We want to find, among 10 crystals of three elements, one with an effective electron mass of 3.718 mₑ, give or take 0.040 mₑ. Candidates are calculated one after another with r2SCAN in VASP.

From previous calculations, the band gap of each candidate is as follows.

| candidate | structure | band gap (eV) |
|---|---|---|
| ZnPbS2 | R3m | 1.214 |
| Zn3BeTe4 | R3m | 2.141 |
| TiSnO4 | Cc | 4.431 |
| RbICl2 | R-3m | 2.415 |
| Zn4Te3S | Cm | 1.129 |
| ZnCd2O3 | Cmc2_1 | 0.336 |
| Mg3Te2Se | Imm2 | 2.768 |
| KTaO3 | cubic perovskite | 2.583 |
| Si4GeC | C222_1 | 0.595 |
| Zn3BeS4 | R3m | 3.183 |

The choice is guided by earlier results for crystals of three elements, in which candidates with a larger band gap mostly have a larger effective electron mass.

The search begins with Zn4Te3S, giving 0.170 mₑ.

Since the value is too low, a crystal with a larger band gap comes next. That is TiSnO4, at 4.431 eV, and it yields 3.706 mₑ.

The result meets the target of 3.718 mₑ, so this is the crystal we wanted.